We run UPET 0.3.1 with PET-MAD-S 1.6 at several values of the strain along [001] under uniaxial stress until the density of Cd4Pb4SeS7 (Cm) lies within 0.005 g/cm³ of 5.583 g/cm³. We restrict the calculations to the settings -1.2, 0, +1.2 and +2.4 %, since the setup admits no others.

The first run, at +1.2 %, gives 5.620 g/cm³. So far the value is too high. We know that stretching a crystal usually lowers its density. The next run therefore uses +2.4 % and returns 5.585 g/cm³. The result meets the target of 5.583 g/cm³ within the tolerance, so the search stops here.